**Locating a specified surface energy among films with (010) faces that contain tungsten**

The task is to find which of 15 films with (010) faces that contain tungsten has a surface energy of 2.5 J/m², within 0.1 J/m². The surface energy is calculated for one candidate at a time with MACE-MPA-0 in MACE.

The following table lists the mean nearest-neighbour distance for each candidate, taken from earlier calculations.

```
candidate	crystal structure	film	mean nearest-neighbour distance (Å)
WMo4(010)	Fmmm	8.9 Å	2.68
W2Mo(010)	Cmmm	4.8 Å	2.66
W5Mo(010)	Cmmm	20.2 Å	2.73
NbW(010)	Cmme	4.6 Å	2.65
NbWMo(010)	Fmm2	9.0 Å	2.72
WP2(010)	Cmc2_1	5.6 Å	2.30
TaW(010)	Cmmm	18.5 Å	2.78
WMoC(010)	Pna2_1	6.1 Å	2.08
NbW4(010)	Fmmm	6.7 Å	2.73
ReW3(010)	Immm	8.9 Å	2.68
W3Si5Ge(010)	Fmm2	6.8 Å	2.55
W2Si3Ge(010)	Amm2	9.1 Å	2.56
IrWO4(010)	Cmmm	6.8 Å	2.02
W3SiGe5(010)	Fmm2	21.2 Å	2.64
NbW2(010)	Fmmm	9.1 Å	2.74
```

The choice of candidate follows a trend from earlier results for films with (010) faces that contain tungsten: where the mean nearest-neighbour distance is larger, the surface energy is mostly higher as well.

The search starts with WP2(010), which gives 1.1 J/m².

To raise the result, the search moves to a larger mean nearest-neighbour distance, choosing WMo4(010) (2.68 Å). Its result is 2.9 J/m².

To lower the result, the search moves to a smaller mean nearest-neighbour distance, choosing W2Si3Ge(010) (2.56 Å). Its result is 1.7 J/m².

Drawing a straight line through the last two results places the target near a mean nearest-neighbour distance of 2.64 Å. Next is W3SiGe5(010) (2.64 Å), which gives 1.2 J/m².

Against expectation, W3SiGe5(010) moves the result away from the target. Since mean nearest-neighbour distance does not account for everything, the search proceeds. Since the value is below the target, a crystal with a larger mean nearest-neighbour distance is chosen next. This is W2Mo(010), at 2.66 Å, and it gives 3.7 J/m².

The result lies above the target. Next is NbW(010), whose mean nearest-neighbour distance of 2.65 Å is smaller, and the calculation gives 2.5 J/m².

The result is close enough to the target, and the search stops at this crystal.